For CdTe (zinc blende), I searched for the thickness of a film with (110) faces that gives a minimum direct gap of 1.851 eV within 0.040 eV, using HSE06@PBE in GPAW. All calculations use structures relaxed previously with PBEsol. The setting can only take the values 4.6, 9.2, 13.8 and 18.4 Å.

At 13.8 Å the result is 1.960 eV. That is too high, and one run does not show which direction helps, so I ran 4.6 Å as well: 2.701 eV. That step went the wrong way, so next is 18.4 Å, on the other side: 1.839 eV. That is close enough to 1.851 eV to be within the tolerance, so no further runs are needed.